Finding the pressure that gives SiO2 (P3_121) the wanted volume per atom

We want to find the pressure at which SiO2 (P3_121) has a volume per atom of 11.5 Å³, give or take 0.1 Å³. To find it, we run Vashishta in LAMMPS 22 Jul 2025. Runs exist for 0, 2, 4 and 8 GPa. Those are the only settings we can pick from.

Starting at 2 GPa, the result is 12.0 Å³. The value so far is too high. We know that pressure lowers the volume per atom, so the next setting should lie on the side that corrects this. That points to 4 GPa, which gives 11.5 Å³. That is within the tolerance, so the search ends here, after two runs.